RhRu9 (P-6m2): the biaxial strain in the (0001) plane is sought at which the mean nearest-neighbour distance equals 2.6713 Å within 0.0010 Å. Runs use GFN1-xTB in tblite. Runs are available only at -3, -2, -1 and 0 %.

At 0 % the result is 2.6759 Å. The value is too high. Since stretching a crystal usually moves its atoms apart, the next setting is -1 %, which gives 2.6720 Å. The target is 2.6713 Å, and this result is within tolerance. The search ends after two runs.